Goal: find among 13 crystals that contain tungsten a crystal whose transverse speed of sound is 2.18 km/s, within 0.07 km/s. Each candidate was calculated separately with SevenNet-l3i5 in SevenNet. Earlier calculations had given the mean nearest-neighbour distance for every candidate, as shown in the following table.

```json
[
  {"candidate": "NbAlWC (P-6m2)", "mean nearest-neighbour distance (Å)": 2.3232},
  {"candidate": "VW2N3 (R32)", "mean nearest-neighbour distance (Å)": 2.1540},
  {"candidate": "TaWMo2As4 (Pmm2)", "mean nearest-neighbour distance (Å)": 2.5610},
  {"candidate": "CrWCN (P3m1)", "mean nearest-neighbour distance (Å)": 2.0861},
  {"candidate": "W2SiGeO8 (Cmm2)", "mean nearest-neighbour distance (Å)": 1.8855},
  {"candidate": "NbWC (R3m)", "mean nearest-neighbour distance (Å)": 2.1343},
  {"candidate": "WSeO6 (P4mm)", "mean nearest-neighbour distance (Å)": 1.7537},
  {"candidate": "NbGa2W5 (P-4m2)", "mean nearest-neighbour distance (Å)": 2.5890},
  {"candidate": "Ti2WMoC4 (C2/m)", "mean nearest-neighbour distance (Å)": 2.1692},
  {"candidate": "Zr2TiWSi4 (Pm)", "mean nearest-neighbour distance (Å)": 2.5422},
  {"candidate": "W3Ge2SnO15 (Cm)", "mean nearest-neighbour distance (Å)": 1.8949},
  {"candidate": "ReW3O12 (P4/mmm)", "mean nearest-neighbour distance (Å)": 1.9162},
  {"candidate": "W2MoO9 (Cmmm)", "mean nearest-neighbour distance (Å)": 1.9278}
]
```

Among crystals that contain tungsten, a larger mean nearest-neighbour distance had mostly gone with a lower transverse speed of sound in earlier results, and we chose candidates accordingly. We started with WSeO6, which gave 3.08 km/s. This was too high, so a crystal with a larger mean nearest-neighbour distance came next: NbWC, whose mean nearest-neighbour distance is 2.1343 Å. It gave 2.28 km/s. Joining the last two results by a straight line gave a mean nearest-neighbour distance of about 2.1819 Å. We took Ti2WMoC4, the nearest remaining candidate at 2.1692 Å, and got 4.03 km/s. The result of Ti2WMoC4 moved away from the target despite its mean nearest-neighbour distance, so the rule of thumb did not hold here. We continued. Since the result was too high, we chose NbGa2W5, with a larger mean nearest-neighbour distance (2.5890 Å). Its result was 2.17 km/s. So this was the crystal in question, found after four runs.